**Which of the crystals with the half-Heusler structure that contain tin has the wanted maximum zone-centre phonon frequency without LO shift**

Among 12 crystals with the half-Heusler structure that contain tin, one with a maximum zone-centre phonon frequency without LO shift of 264.81 cm⁻¹ is sought, within 3.00 cm⁻¹. The maximum zone-centre phonon frequency without LO shift comes from PBEsol runs in VASP 6.6.1, one candidate after the other.

Known values of the volume per atom, from earlier calculations:

```
candidate  volume per atom (Å³)
MgAuSn                     22.0
InAgSn                     25.4
LaPdSn                     25.9
BaSrSn                     44.6
TaCoSn                     17.0
MnPtSn                     19.1
KInSn                      32.4
CePdSn                     24.2
YPdSn                      23.4
TaIrSn                     19.5
InPtSn                     21.9
ScPdSn                     21.1
```

In earlier results for crystals with the half-Heusler structure that contain tin, volume per atom and maximum zone-centre phonon frequency without LO shift mostly move in opposite directions. A candidate with a larger volume per atom is therefore expected to have a lower maximum zone-centre phonon frequency without LO shift.

Starting with KInSn gives 166.03 cm⁻¹.

The result falls short of the target, so a crystal with a smaller volume per atom follows. TaCoSn, with 17.0 Å³, gives 263.22 cm⁻¹.

This is the crystal that was looked for, so the search ends.